## A survey of films with (11-20) faces in search of a wanted surface energy

Suppose we need a crystal with a surface energy of 0.40 J/m², within 0.04 J/m², from a set of 13 films with (11-20) faces. Calculations with r2SCAN in the unnamed plane-wave code are done for one candidate after another. For each candidate the mean nearest-neighbour distance is already known from earlier calculations. These values are collected below.

| candidate | crystal structure | film | mean nearest-neighbour distance (Å) |
|---|---|---|---|
| ScZnAlO4(11-20) | R3m | 8.0 Å | 1.888 |
| NaNbO3(11-20) | R3c | 11.0 Å | 1.964 |
| Zn4CdTeSe4(11-20) | R3m | 6.1 Å | 2.453 |
| ThPb(11-20) | R-3m | 3.5 Å | 3.264 |
| Y2ZnNiO6(11-20) | R-3 | 10.9 Å | 1.943 |
| AlBPN(11-20) | P3m1 | 7.9 Å | 1.708 |
| Mg2ZnO3(11-20) | P-3m1 | 7.5 Å | 2.032 |
| InCdSbS(11-20) | R3m | 6.6 Å | 2.589 |
| GaAgBrN(11-20) | R3m | 5.0 Å | 2.084 |
| CdGeAsP(11-20) | R3m | 6.1 Å | 2.410 |
| AlCu(11-20) | R-3m | 6.9 Å | 2.528 |
| SiSn2C(11-20) | R3m | 5.8 Å | 2.108 |
| CdHgTeS(11-20) | R3m | 6.5 Å | 2.578 |

In earlier results for films with (11-20) faces, the mean nearest-neighbour distance and the surface energy mostly move in opposite directions, those with a larger mean nearest-neighbour distance having a lower surface energy. We follow this trend in choosing.

The search opens with GaAgBrN(11-20), whose surface energy is 0.62 J/m². The result is too high. Following the rule of thumb, we pick SiSn2C(11-20), which has a larger mean nearest-neighbour distance of 2.108 Å, and obtain 0.78 J/m². Here the rule of thumb fails: SiSn2C(11-20) lies further from the target, which shows that the mean nearest-neighbour distance is not the only factor. Since the result is too high, we move to CdGeAsP(11-20), whose mean nearest-neighbour distance of 2.410 Å is larger. Its result is 0.39 J/m². The result agrees with 0.40 J/m² within the tolerance, so this is the crystal that was sought.